Which pressure gives SiC (wurtzite) a lattice parameter c of 4.855 Å, within 0.007 Å? We address this with Vashishta calculations in LAMMPS. Calculations are available only at 0, 5, 10, 15 and 20 GPa.

Our first run uses 10 GPa and returns 4.910 Å. The result to date is too high. The next step follows from the fact that pressure usually shortens the lattice parameters. Setting 20 GPa gives 4.842 Å. The results at 10 GPa and 20 GPa bracket the target. The next run uses 15 GPa, between the two. This yields 4.879 Å. Between 15 GPa and 20 GPa, two neighbouring settings, the result passes the target of 4.855 Å. Both results lie outside the tolerance. With 4.842 Å, 20 GPa is the closer of the two. The target would be reached at roughly 18.2 GPa on a straight line.